## A target minimum direct gap among crystals of space group I-42d

Which of 12 crystals of space group I-42d has a minimum direct gap of 2.020 eV, within 0.200 eV? We calculate the minimum direct gap for one candidate at a time, with GLLB-SC in GPAW 26.7.0. We take the structures as relaxed with PBEsol.

We already know the mean atomic mass for each candidate:

```
candidate  mean atomic mass (u)
AgGaS2                     60.4
GaAgSe2                    83.9
SiS2                       30.7
ZnSiAs2                    60.8
MgCdTe2                    98.0
ZnCdTe2                   108.2
InAlSb2                    96.3
SiO2                       20.0
GaCuTe2                    97.1
SiTe2                      94.4
MgSiSb2                    74.0
GeO2                       34.9
```

The choice follows a trend from earlier results for crystals of space group I-42d: a higher mean atomic mass mostly comes with a smaller minimum direct gap.

The search begins with InAlSb2, at a minimum direct gap of 1.299 eV.

Below the target. Next comes GaAgSe2, with a lower mean atomic mass of 83.9 u. It gives 1.042 eV.

The result for GaAgSe2 moves away from the target. This goes against the rule of thumb. So the mean atomic mass is not all that counts. The search goes on. We need a higher value, so we move to a lower mean atomic mass. MgSiSb2 has 74.0 u and gives 1.632 eV.

A straight line through the two latest results points to a mean atomic mass near 67.5 u. The remaining candidate closest to this is ZnSiAs2 (60.8 u). The calculation yields 1.948 eV.

This crystal meets the target. No further calculation is needed.